### AlB5N6 (Cm): setting the band gap by pressure

The question is which pressure brings the band gap of AlB5N6 (Cm) to 4.385 eV, within 0.004 eV. Calculations with LDA in VASP answer it. The set of possible settings is limited to 0, 4, 8 and 16 GPa.

First setting: 0 GPa. Result: 4.406 eV. The first setting lay at the edge of the range. The resulting value was too high. The search could only continue in one direction. It continued with 8 GPa. The value there is 4.362 eV.

The linear estimate from the last two runs is about 3.8 GPa. The closest setting on offer is 4 GPa. The result is 4.383 eV. The result lies within the tolerance. No further runs are needed.